The question is at which strain along [0001] under uniaxial stress the band gap of GeC (P6_3/mmc) reaches 0.793 eV, within 0.020 eV. Calculations with TASK in GPAW answer it. The structures used here come from an earlier relaxation with r2SCAN+rVV10. The permitted settings are -3.6, -2.4, -1.2 and 0 %. Runs at other settings are not possible.

Run one is at 0 %. It gives 0.989 eV.

The first setting tried was the outermost one available. The value it produced was too high. Only one direction is left open. The next run uses -2.4 % and returns 0.781 eV.

This value counts as a match for the target of 0.793 eV. The search ends here.